Candidates are 10 films that contain antimony. Want density of states near the Fermi level at 0.49 states/eV per atom, within 0.04 states/eV per atom. r2SCAN in the unnamed plane-wave code, one at a time.

The table lists the mean nearest-neighbour distance for each candidate. These values come from earlier calculations.

<table>
<tr><th>candidate</th><th>crystal structure</th><th>film</th><th>mean nearest-neighbour distance (Å)</th></tr>
<tr><td>ThSb2(100)</td><td>P4/nmm</td><td>10.9 Å</td><td>3.1147</td></tr>
<tr><td>NiSb2(010)</td><td>Pnnm</td><td>12.5 Å</td><td>2.5078</td></tr>
<tr><td>SrCu2Sb2(100)</td><td>P4/nmm</td><td>11.3 Å</td><td>2.7339</td></tr>
<tr><td>Ga3Sb2N(100)</td><td>I-4m2</td><td>7.8 Å</td><td>2.2835</td></tr>
<tr><td>AlBSb2(11-20)</td><td>R3m</td><td>6.1 Å</td><td>2.2531</td></tr>
<tr><td>Sc2Sb(101)</td><td>P4/nmm</td><td>3.7 Å</td><td>2.8528</td></tr>
<tr><td>Cu7Sb2(110)</td><td>–</td><td>11 Å, Sb at the surface</td><td>2.5189</td></tr>
<tr><td>Ti5AlSb2(101)</td><td>I4/mcm</td><td>9.2 Å</td><td>2.7198</td></tr>
<tr><td>InAu3Sb2(110)</td><td>I4/mmm</td><td>5.6 Å</td><td>2.7392</td></tr>
<tr><td>InPd6Sn2Sb3(100)</td><td>–</td><td>8 Å, Sn at the surface</td><td>2.6932</td></tr>
</table>

Earlier results on films that contain antimony: mean nearest-neighbour distance and density of states near the Fermi level mostly rise together. A larger mean nearest-neighbour distance usually means a higher density of states near the Fermi level. This guides which candidate to try. Began with Ti5AlSb2(101), which gives 1.07 states/eV per atom. The value is too high. With a smaller mean nearest-neighbour distance of 2.5078 Å, NiSb2(010) is next and gives 0.50 states/eV per atom. So this crystal meets the target of 0.49 states/eV per atom. Search finished after two runs.